Among 12 crystals of two elements, one with a minimum direct gap of 2.981 eV ± 0.100 eV is sought. Each candidate is calculated in turn, using PBE in FLEUR. The crystal structures were relaxed beforehand with LDA.

Known mean atomic mass for all candidates:

| candidate | structure | mean atomic mass (u) |
|---|---|---|
| ScN | P6_3/mmc | 29.48 |
| MgO | Pm-3n | 20.15 |
| SiGe | R-3m | 50.36 |
| ZnS | zinc blende | 48.72 |
| GaP | zinc blende | 50.35 |
| MgS | P6_3mc | 28.18 |
| Li2O | Pn-3m | 9.96 |
| MgO | P4_2/mnm | 20.15 |
| PdAs2 | C2/c | 85.42 |
| Rb2Te | P6_3/mmc | 99.51 |
| MgTe | wurtzite | 75.95 |
| ZrO2 | I4_1/amd | 41.07 |

Among crystals of two elements, a higher mean atomic mass mostly goes with a smaller minimum direct gap, according to earlier results. The search uses this.

Starting with SiGe, the calculation gives 1.027 eV.

Below target. Li2O, whose mean atomic mass is lower at 9.96 u, gives 3.416 eV.

Above target. MgO (Pm-3n), whose mean atomic mass is higher at 20.15 u, gives 3.026 eV.

This crystal is the one sought. Search complete.